**Finding the share of As replaced by P at which AlAs (rock salt) reaches a target density**

At which share of As replaced by P does the density of AlAs (rock salt) reach 3.8 g/cm³, within 0.1 g/cm³? We answer this with PET-OMat-S calculations in UPET 0.3.1. We can only run the calculation at 0, 25, 50, 75 and 100 %. No other settings are available.

We begin with 0 % and obtain 4.5 g/cm³. The first run used the setting at one end of the range, and its result was too high. Only settings on one side remain. The next run uses 25 % and gives 4.2 g/cm³. A straight line through the last two runs reaches the target at about 58 %. The nearest available setting is 50 %. It gives 3.8 g/cm³. That is within the tolerance, so the search stops here.

The next table gives every run from this text, from first to last.

| share replaced (%) | density (g/cm³) |
|---|---|
| 0 | 4.5 |
| 25 | 4.2 |
| 50 | 3.8 |